Target: a density of 4.03 g/cm³ for ScAlN2 (P4/mmm), give or take 0.01 g/cm³. The setting to find is the biaxial strain in the (001) plane. Calculations are done with WC in Quantum ESPRESSO 7.5. The available settings are 0, +1.2, +2.4 and +3.6 %. There are no runs at any other setting.

First run, at 0 %: 4.16 g/cm³. The value so far is too high. Since stretching a crystal usually lowers its density, the next setting to try is +2.4 %, on the side that this points to. It gives 4.03 g/cm³. That meets the target of 4.03 g/cm³ within the tolerance, which ends the search.